For HfSnO4 (Cmmm), the density depends on the strain along [100] under uniaxial stress. Runs with PBEsol in VASP 6.6.1 are used to find where it equals 8.192 g/cm³, within 0.010 g/cm³. Calculations can be run only at the settings -2.4, -1.2, 0, +1.2 and +2.4 %.

The first run, at 0 %, gives 8.122 g/cm³. The current value is too low. Since stretching a crystal usually lowers its density, the setting should move accordingly. The next run uses −2.4 %. Its value is 8.254 g/cm³. The last two runs define a straight line. It meets the target at roughly −1.3 %, so the next run is at −1.2 %. The value is 8.188 g/cm³. This value is close enough to the target of 8.192 g/cm³. No further run is needed.